**Matching a target Young's modulus within crystals that contain strontium**

Which of 12 crystals that contain strontium reaches a Young's modulus of 28.53 GPa, within 6.00 GPa? MACE-MPA-0 calculations in MACE 0.3.16 test one candidate at a time. From earlier calculations, the candidates have the following formation energies:

```
candidate,structure,formation energy (eV/atom)
Sr2ZrPbO6,Fm-3m,-2.565
K5Sr2P3,Fmmm,-0.489
SrGdCuO4,I4mm,-2.337
SrCaO2,P-6m2,-2.851
BaSrZnTeO6,F-43m,-2.129
Ba2SrHf2TiO9,Cmmm,-3.426
BaSrIn2As2,Pm,-0.689
Sr4Pd8BiSbAs4P2,I4mm,-0.740
BaSrNb2O6,Fm-3m,-2.909
SrMgTe2,P4/mmm,-1.187
Sr2ZrHfO6,C2/m,-3.477
Sr2LaIrO6,R-3,-2.443
```

The choice is guided by earlier results for crystals that contain strontium: a higher formation energy has mostly come with a lower Young's modulus.

The first candidate, BaSrIn2As2, gives 52.54 GPa. To come down, the next choice is K5Sr2P3, whose formation energy of -0.489 eV/atom is higher. It gives 32.27 GPa. This is the crystal that was wanted, and the search ends.